### Matching a desired work function across films with (001) faces

Among 10 films with (001) faces, we searched for one with a work function of 4.777 eV, within 0.030 eV, calculating one candidate at a time with the unnamed code at the r2SCAN+rVV10 level. The following table collects the mean nearest-neighbour distances of the candidates, which are known from earlier calculations.

| candidate | crystal structure | film | mean nearest-neighbour distance (Å) |
|---|---|---|---|
| NiSn(001) | Pnma | 8.7 Å | 2.517 |
| Th2SnSb(001) | – | 13 Å, Sn at the surface | 3.139 |
| SbO2(001) | C2/c | 9.2 Å | 1.955 |
| YP5(001) | P2_1/m | 5.2 Å | 2.243 |
| NiSi(001) | Pnma | 11.0 Å | 2.258 |
| ZrAg(001) | P4/nmm | 13.1 Å | 2.879 |
| Ga4Ni3(001) | C2/m | 13.7 Å | 2.373 |
| Hf2Cd(001) | I4/mmm | 13.7 Å | 3.047 |
| ZrRuP(001) | Pnma | 10.9 Å | 2.481 |
| NiPdSiGe(001) | P2_1/m | 12.0 Å | 2.338 |

The choice among the candidates is guided by earlier results for films with (001) faces, in which a larger mean nearest-neighbour distance mostly came with a smaller work function. The search starts with SbO2(001), which yields a work function of 5.281 eV. With the result above the target, we turned to NiPdSiGe(001), whose mean nearest-neighbour distance of 2.338 Å is larger, and found 4.744 eV. On a linear estimate, the target should be met at a mean nearest-neighbour distance near 2.314 Å. NiSi(001), with a mean nearest-neighbour distance of 2.258 Å, is the nearest of the remaining crystals and gives 4.545 eV. The result for NiSi(001) runs counter to the rule of thumb and lies further from the target, so the mean nearest-neighbour distance does not settle the matter by itself. Since the result falls short of the target, we moved to a smaller mean nearest-neighbour distance and calculated YP5(001) (2.243 Å), obtaining 4.756 eV. As this value agrees with 4.777 eV within the tolerance, this is the crystal sought, and the search ends here.